This workflow searches for the biaxial strain in the (001) plane that brings the minimum optical phonon frequency of TiFe2Sn (Heusler) to 233.4 cm⁻¹ (tolerance 0.4 cm⁻¹). Each run is a PBEsol calculation in VASP. Only the settings -1.5, -1, -0.5 and 0 % are available for runs in this workflow.

The search begins with a run at 0 %. The result is 236.1 cm⁻¹. The first run used a setting at the end of the available range, and its result was too high. Only settings on one side therefore remain, and the next to try is −1 %, which gives 230.8 cm⁻¹. The last two runs, joined by a straight line, point to about −0.51 %. Running at the nearest available setting, −0.5 %, gives 233.5 cm⁻¹. That is within the tolerance of the target value, and no further runs are needed.